We search 14 sheets that contain bromine for an electron affinity of 5.829 eV, within 0.070 eV, calculating one candidate at a time with rev-vdW-DF2 in VASP. Previous calculations supply the following values of mean nearest-neighbour distance:

```
candidate           form  mean nearest-neighbour distance (Å)
AuBr        single layer                                 2.51
NiSnBr6         2 layers                                 2.55
Al2InTlBr8      2 layers                                 2.62
MoBr2O2     single layer                                 2.04
SbBrO       single layer                                 2.55
FeBr3           2 layers                                 2.53
CrSBr           2 layers                                 2.42
CdPbBr4     single layer                                 2.86
Cu2ReBr6    single layer                                 2.39
AlTlBr4         2 layers                                 2.63
Cd3Br4Cl2   single layer                                 2.73
BiBr3       single layer                                 2.89
CrCoS2Br2       2 layers                                 2.35
NbS2Br2         2 layers                                 2.40
```

Earlier results for sheets that contain bromine show that those with a larger mean nearest-neighbour distance mostly have a smaller electron affinity. This guides the choice among the candidates. The calculation for AuBr, the first candidate, gives 3.722 eV. Since the value falls short of the target, MoBr2O2 follows, with a smaller mean nearest-neighbour distance of 2.04 Å. It yields 5.921 eV. To lower the result, we choose CrCoS2Br2, whose mean nearest-neighbour distance of 2.35 Å is larger. The calculation gives 5.800 eV. This result lies within the tolerance, which identifies the crystal being searched for.